Calculations with SevenNet-l3i5 in SevenNet, made for one candidate at a time, are used to identify which of 8 crystals that contain aluminium has a volume per atom of 22.398 Å³, within 0.500 Å³. Each candidate's mean atomic mass, known beforehand, is given in the following table.

| candidate | mean atomic mass (u) |
|---|---|
| Li2TiAl (Heusler) | 22.18 |
| AlGa2N3 (P3m1) | 34.74 |
| BaCaAl7Ga (P2) | 43.60 |
| Li2Al3CuO6 (C2/m) | 21.20 |
| AlGaAg2Se4 (Aem2) | 78.54 |
| LiAlSn2O6 (R3) | 36.73 |
| LuYAl2O6 (Pmma) | 41.38 |
| Al8CoNi3 (P4/mmm) | 37.57 |

Earlier results for crystals that contain aluminium show that those with a higher mean atomic mass mostly have a larger volume per atom, and this guides the choice.

Calculation begins with Al8CoNi3, which gives 15.061 Å³.

This is too low, so a crystal with a higher mean atomic mass comes next: BaCaAl7Ga, whose mean atomic mass is 43.60 u. It gives 22.523 Å³.

That crystal meets the target of 22.398 Å³, and the search stops here.